## Picking a crystal with a set density from crystals that contain carbon

Among 14 crystals that contain carbon, we look for one with a density of 4.700 g/cm³, within 0.400 g/cm³, calculating each candidate separately with MACE-MPA-0 in MACE 0.3.16.

The known values of the mean atomic mass for all candidates are as follows.

| candidate | mean atomic mass (u) |
|---|---|
| Ni2BC (Pbcm) | 35.1 |
| W2C (Pbcn) | 126.6 |
| HfTiMo2CN3 (P3m1) | 59.0 |
| TaVWC3 (Imm2) | 75.3 |
| NbCrAlC (P6_3mc) | 46.0 |
| NbV3C4 (P4/mmm) | 36.7 |
| K3CO3F (R-3c) | 24.5 |
| CrMo3C2N2 (P-3m1) | 49.0 |
| YCO (C2/m) | 39.0 |
| ZrHf3C3O (Pmmm) | 84.8 |
| K6CO (P-6m2) | 32.8 |
| GeSn4C3 (P-43m) | 72.9 |
| Si5GeC4 (P3m1) | 26.1 |
| ZrAl5C6 (C2/m) | 24.8 |

Among crystals that contain carbon, a higher mean atomic mass mostly goes with a higher density, according to earlier results. The search uses this to choose the next candidate.

Calculating ZrHf3C3O first gives a density of 11.305 g/cm³. Since the value is too high, we turn to YCO, with a lower mean atomic mass of 39.0 u. The result is 4.422 g/cm³. This crystal is the one that was looked for, and the search ends here.